# Tuning the lattice parameter c of H5C9Cl (P-1) by pressure

A series of rVV10 calculations in VASP 6.6.1 was undertaken to establish the pressure at which the lattice parameter c of H5C9Cl (P-1) lies within 0.0400 Å of 19.0800 Å. It should be noted that results can be obtained only at 0, 2, 4 and 6 GPa.

The initial run was made at 0 GPa and produced 19.4052 Å.

It is established that pressure usually shortens the lattice parameters. Given that the value so far is too high, the next setting to examine is 2 GPa, and its result is 19.0870 Å. The result is within the tolerance, so no further runs are required.